This workflow searches 9 sheets that contain selenium for an interlayer binding energy of 0.381 J/m², accepting results within 0.010 J/m². Each candidate is calculated in turn with PBE+D3(BJ) in GPAW. Values of layer spacing from earlier calculations are available for all candidates:

| candidate | form | layer spacing (Å) |
|---|---|---|
| HfSe2 | turned 180°, Se over Se | 6.9753 |
| GeSe2 | turned 180°, Se over a deeper Se | 5.9022 |
| MoTeSe | parallel, Te over Se | 7.2862 |
| SnSe2 | parallel, Se over Se | 6.8720 |
| VTeSe | parallel, Se over a hollow | 6.4202 |
| WSeS | parallel, Se over W | 6.2620 |
| Bi2Se3 | parallel, Se over Bi | 9.8481 |
| BiSbTeSe2 | turned 180°, Se over Se | 10.7886 |
| TiSe2 | parallel, Se over a deeper Se | 5.9411 |

For sheets that contain selenium, earlier calculations indicate that a lower interlayer binding energy mostly accompanies a larger layer spacing. The candidates are ranked accordingly.

The first candidate is BiSbTeSe2, with a calculated interlayer binding energy of 0.215 J/m².

As the value falls short of the target, a crystal with a smaller layer spacing is chosen next. This is MoTeSe, at 7.2862 Å, and the result is 0.365 J/m².

Drawing a straight line through the two most recent results points to a layer spacing near 6.9126 Å. We therefore try SnSe2 (6.8720 Å) and obtain 0.207 J/m².

This goes against expectation: SnSe2 brings the value further from the target, so factors other than the layer spacing play a part. The search proceeds. As the value falls short of the target, a crystal with a smaller layer spacing is chosen next. This is GeSe2, at 5.9022 Å, and the result is 0.385 J/m².

That matches the target within the tolerance, and the search stops.